The volume per atom of Ba2SrTi3O9 (P4/mmm) depends on the strain along [100] under uniaxial stress. We look for the strain along [100] under uniaxial stress that gives 12.37 Å³, within 0.02 Å³. For this we run r2SCAN calculations in VASP 6.6.1. The runs are limited to -4.5, -3, -1.5 and 0 %.

The first setting tried is 0 %. It yields 12.51 Å³.

The last result was too high. The next step follows from the fact that stretching a crystal usually gives it more volume. We therefore try -3 %. The run gives 12.34 Å³.

The results at -3 % and 0 % lie on either side of the target. A run at -1.5 %, between them, gives 12.42 Å³.

Here the target of 12.37 Å³ lies between two neighbouring settings, -3 % and -1.5 %. Neither of their results is within the tolerance. Of the two, -3 % comes closest, at 12.34 Å³. Interpolating linearly, the target would be met at about -2.4 %.